Here the task is to find the biaxial strain in the (001) plane that brings the density of RhRu5 (C2/m) to 12.202 g/cm³, with a tolerance of 0.020 g/cm³. The runs are done with PBEsol in CP2K. For this question I work with the settings 0, +0.8, +1.6 and +2.4 % only, because those are the ones at which a run can be done.

The first run, at 0 %, gives 12.504 g/cm³. The value so far is too high. Since stretching a crystal usually lowers its density, I move to +1.6 %, which gives 12.202 g/cm³. The result lies within the tolerance of the target, so I am done after two runs.